The question considered here is which of 8 crystals that contain zinc has a mean nearest-neighbour distance of 1.830 Å, within 0.030 Å. The mean nearest-neighbour distance is calculated for one candidate at a time with optB88-vdW in SIESTA 5.4.2. The following table gives the mean atomic mass of every candidate, which is available beforehand:

| candidate | mean atomic mass (u) |
|---|---|
| Na6ZnSb2 (C2/m) | 49.65 |
| ZnSiN2 (P-6m2) | 30.37 |
| ZnSe (zinc blende) | 72.18 |
| ZnCl2 (CdI2 type) | 45.43 |
| MgZnO2 (P3m1) | 30.42 |
| ZnCl2 (R-3m) | 45.43 |
| ZnTe (R3m) | 96.49 |
| MnZnO2 (Pmc2_1) | 38.08 |

The choice follows a trend seen in earlier results for crystals that contain zinc, in which a higher mean atomic mass mostly goes with a larger mean nearest-neighbour distance.

ZnTe is calculated first and gives 2.661 Å. This is too high, so a crystal with a lower mean atomic mass is taken next: Na6ZnSb2, whose mean atomic mass is 49.65 u. It gives 3.051 Å. This runs counter to the guiding tendency: Na6ZnSb2 is further from the target than before. The mean atomic mass accounts for the result only in part, and the search continues. A lower mean atomic mass is called for, as the last value was too high. For ZnSiN2, with a mean atomic mass of 30.37 u, the calculation gives 1.833 Å. This value agrees with the target of 1.830 Å within the tolerance, so this crystal is the one sought.